**Selection of a crystal with a given minimum direct gap from crystals of three elements**

Among 13 crystals of three elements, a crystal with a minimum direct gap of 1.707 eV (tolerance 0.200 eV) is sought. Each candidate is calculated separately with LAK in VASP. Structural relaxation was performed separately, with PBE.

Known values of mean atomic mass for all candidates:

| candidate | mean atomic mass (u) |
|---|---|
| ZrHfO4 (I4_1/a) | 55.6 |
| Pb2SeS (R-3m) | 131.4 |
| SnPb6S7 (R-3m) | 113.3 |
| ZrGeO4 (I4_1/a) | 38.0 |
| SiSn3O8 (Cmmm) | 42.7 |
| LaYO3 (P3m1) | 55.2 |
| ScBiO3 (cubic perovskite) | 60.4 |
| LaLuO3 (P3m1) | 72.4 |
| AlH3O3 (P2_12_12_1) | 11.1 |
| RbAg3O2 (P-3m1) | 73.5 |
| MgV2O6 (C2/m) | 24.7 |
| Al4GaP5 (I-4m2) | 33.3 |
| HfGeO4 (Pnc2) | 52.5 |

The choice is guided by earlier results for crystals of three elements: in these, the minimum direct gap is mostly smaller where the mean atomic mass is higher. For SiSn3O8, the first crystal calculated, the minimum direct gap comes out as 1.983 eV. Since the value exceeds the target, the search moves to a higher mean atomic mass. HfGeO4, at 52.5 u, gives 3.902 eV. Contrary to the guiding assumption, HfGeO4 gives a value further from the target. Mean atomic mass alone does not account for the result. Further candidates are calculated. Since the value exceeds the target, the search moves to a higher mean atomic mass. RbAg3O2, at 73.5 u, gives 1.619 eV. This is the crystal that was looked for. No further candidates are examined.